For 16 crystals that contain sulfur I look for a bulk modulus of 47.09 GPa, allowing 2.00 GPa. The bulk modulus is calculated in LAMMPS with Stillinger-Weber, one candidate after another.

Earlier calculations give the following values of mean nearest-neighbour distance for the candidates.

| candidate | structure | mean nearest-neighbour distance (Å) |
|---|---|---|
| Zn6Te2Se3S | C2 | 2.455 |
| Cd6TeSe2S3 | P3m1 | 2.570 |
| CdZnS2 | I-42d | 2.401 |
| Zn6TeSe3S2 | Cm | 2.418 |
| CdZnS2 | P3m1 | 2.385 |
| Zn4TeS3 | Cm | 2.398 |
| Zn6TeS5 | Cm | 2.373 |
| Hg7Se2S5 | I-4m2 | 2.553 |
| ZnCd2S3 | I-4m2 | 2.442 |
| Zn5Te2Se2S | Cm | 2.463 |
| Cd4Te2SeS | Pm | 2.624 |
| Hg6Se5S | R3 | 2.593 |
| CdHg2S3 | Imm2 | 2.530 |
| Zn5Te3S2 | R3m | 2.474 |
| Hg8Te6SeS | Pmm2 | 2.687 |
| Zn2Cd4SeS5 | P3m1 | 2.445 |

For crystals that contain sulfur, earlier results show that a lower bulk modulus mostly comes with a larger mean nearest-neighbour distance. This guides my choice among the candidates.

1. Beginning with Zn6TeS5, I get 88.57 GPa.
2. That is too high, so I turn to a crystal with a larger mean nearest-neighbour distance: Cd4Te2SeS, whose mean nearest-neighbour distance is 2.624 Å. It gives 48.15 GPa.

This crystal fits 47.09 GPa, and it ends the search after two runs.